The question addressed is which pressure brings the Drude plasma energy of Ag (fcc) to 9.364 eV, within 0.009 eV. Answers are obtained from PBEsol calculations carried out in VASP 6.6.1. Calculations are available only at the following settings: 0, 1.5, 3, 4.5 and 6 GPa.

The first run, at 0 GPa, gives 9.226 eV. The first run used the extreme setting, and the value it gave is too low. Only settings on one side of the range remain, so 1.5 GPa is tried next. It gives 9.273 eV. A straight line through the last two results reaches the target at about 4.4 GPa. The nearest available setting, 4.5 GPa, gives 9.359 eV. With this result inside the tolerance, the search is complete after three runs.